Target density for IrO2 (rutile): search over biaxial strain in the (001) plane

For IrO2 (rutile), we look for the biaxial strain in the (001) plane at which the density equals 11.20 g/cm³ to within 0.02 g/cm³. Each run uses SevenNet-l3i5 in SevenNet. Only the settings 0, +0.8, +1.6 and +2.4 % can be computed, and the search is restricted to them.

At 0 %, the first result is 11.30 g/cm³.

The current result is too high, and stretching a crystal usually lowers its density. The search accordingly continues with +0.8 % and obtains 11.19 g/cm³.

That meets the target of 11.20 g/cm³ within the tolerance. The search ends after two runs.